# Search over biaxial strain in the (001) plane for a wanted volume per atom of Ta2Nb2V3N7 (C2/m)

This search looked for the biaxial strain in the (001) plane that brought the volume per atom of Ta2Nb2V3N7 (C2/m) to 9.65 Å³, with a tolerance of 0.01 Å³, using PET-OMAD-S in UPET. The workflow allowed runs at -1.2, 0, +1.2 and +2.4 % and at no other settings.

The search began at 0 %, which gave 9.73 Å³. The current value was too high, and stretching a crystal usually gives it more volume. Accordingly, -1.2 % was chosen as the next setting. Its run gave 9.65 Å³. This was within the tolerance of the target, and the search ended after two runs.